# Finding the pressure that gives ZnS (zinc blende) a chosen Debye temperature

What pressure gives ZnS (zinc blende) a Debye temperature of 341 K, within 1 K? PBEsol calculations in Quantum ESPRESSO 7.5 provide the answer. Calculations are available only at 0, 3, 6, 9 and 12 GPa.

Starting at 3 GPa, the value is 352 K. This is too high, and one run does not show which way to go, so a second run follows at 6 GPa. It gives 347 K. The last two runs, joined by a straight line, point to about 9.6 GPa. At 9 GPa, the nearest available setting, the value is 341 K. That lies close enough to the target of 341 K, and the search stops here.

Below, each run appears in the order in which it was made.

\begin{tabular}{lr}
\hline
pressure (GPa) & elastic Debye temperature (K) \\
\hline
3 & 352 \\
6 & 347 \\
9 & 341 \\
\hline
\end{tabular}